Y3InN4 (Pmmm): finding the share of Y replaced by Al that gives the wanted lattice parameter c

At which share of Y replaced by Al does the lattice parameter c of Y3InN4 (Pmmm) come to 6.2513 Å, within 0.0400 Å? We run PBEsol calculations in VASP to find out. We restrict the search to 0, 33.3, 66.7 and 100 %, since the setup allows runs at these settings only.

We begin with a run at 33.3 %, which gives 6.4350 Å.

Since the value is too high and one point gives no direction, we make a second run at 0 %. It yields 6.7461 Å.

Drawing a straight line through the last two results, we expect the target at about 53 %. The closest setting we can use is 66.7 %, which gives 6.2701 Å.

The run at 66.7 % gives 6.2701 Å and meets the target of 6.2513 Å. The search takes three runs.